Calculations with WC in SIESTA were run one candidate at a time to find which of 10 crystals of space group P-42m gives a lattice parameter c of 5.70 Å within 0.04 Å. The table below gives the known mean atomic mass for every candidate.

| candidate | mean atomic mass (u) |
|---|---|
| Al4SbAs2P | 51.31 |
| Zr2HfTiSe8 | 86.71 |
| MgZn2CdSe4 | 72.92 |
| Cu2AuAsS4 | 65.90 |
| Ag2AuAsS4 | 76.98 |
| Zr2HfTiO8 | 44.73 |
| Al4Sb2AsP | 57.17 |
| Zn2CdP2 | 61.02 |
| ZrHf2TiO8 | 52.01 |
| Zr2HfTiS8 | 55.44 |

Earlier results for crystals of space group P-42m showed that those with a higher mean atomic mass mostly had a larger lattice parameter c. This trend was used to choose the next candidate.

A first calculation for Cu2AuAsS4 returned 5.28 Å. Too low. The next candidate, Ag2AuAsS4, had a higher mean atomic mass (76.98 u) and gave 5.69 Å. The requirement was met, and no further crystals were examined.